I looked for a crystal among 12 crystals that contain gallium with a formation energy of -0.621 eV/atom within 0.030 eV/atom, calculating one candidate at a time with PET-OMat-S in UPET 0.3.1. Below is the mean nearest-neighbour distance of each candidate, taken from earlier calculations.

```
candidate    structure  mean nearest-neighbour distance (Å)
AlGa3            P-6m2                                 2.91
ZnGaHgBi2         P2/m                                 2.92
SrAlGaSe4       P4/nbm                                 2.55
Ga4TeSeS2           Pm                                 2.41
YGa5N6              Cm                                 1.98
Nb2GaRh           Pmmm                                 2.76
Ga3As2P           Imm2                                 2.42
GaIn4Sb2As3         Cm                                 2.65
Li2Al3Ga          Pmmm                                 2.58
Al2GaB3As6          Cm                                 2.20
AlGa3Sb2As2       Fmm2                                 2.56
BaGa3Cu           I4mm                                 2.74
```

The choice of candidates rests on earlier results for crystals that contain gallium: those with a larger mean nearest-neighbour distance mostly have a higher formation energy.

For GaIn4Sb2As3, the first candidate, the result is -0.186 eV/atom.

Too high. I moved to a smaller mean nearest-neighbour distance with Ga4TeSeS2 (2.41 Å), which gives -0.462 eV/atom.

The linear estimate from the last two results is a mean nearest-neighbour distance of about 2.27 Å. The closest remaining candidate is Al2GaB3As6, at 2.20 Å, giving -0.048 eV/atom.

Against the rule of thumb, Al2GaB3As6 moved the value away from the target. The mean nearest-neighbour distance evidently does not decide alone. I continued from there. Since the value is too high, the next choice is YGa5N6, whose mean nearest-neighbour distance is smaller at 1.98 Å. The result is -0.607 eV/atom.

This is the crystal in question. The search is finished after four runs.